**Which of the crystals that contain indium reaches a given band gap**

Among 13 crystals that contain indium, we look for one with a band gap of 3.31 eV within 0.10 eV, calculating the band gap with r2SCAN in VASP for one candidate at a time. We use crystal structures that were relaxed beforehand with PBEsol. The mean atomic mass of each candidate is already known and appears in the following table.

```
candidate            mean atomic mass (u)
MgAlInO4 (R3m)                      32.87
Al2GaIn2As5 (R3m)                   72.79
In4As3N (Amm2)                      87.26
Sc2InBN4 (R-3m)                     33.95
ScAl2InO6 (P2_1/c)                  30.97
In8AgAuPd2 (P422)                  119.69
Y3AlIn2N6 (P3m1)                    50.62
In4Ni5Cu3 (P3m1)                    78.62
AlIn3P2N2 (P3m1)                    57.68
Ga2In2SbAs2P (Pmm2)                 83.96
Al3In2Sb4N (R3m)                    81.16
YSc3Ga3In2N9 (P31m)                 43.81
Al5InN6 (P2/m)                      27.81
```

Earlier results establish a rule that holds for crystals that contain indium: as the mean atomic mass rises, the band gap mostly falls. This rule steers the search. We calculate In4As3N first and obtain 0.00 eV. The result is too low. A lower mean atomic mass points to ScAl2InO6, with 30.97 u, and the calculation gives 3.28 eV. This crystal is the one the search looks for, so it ends here.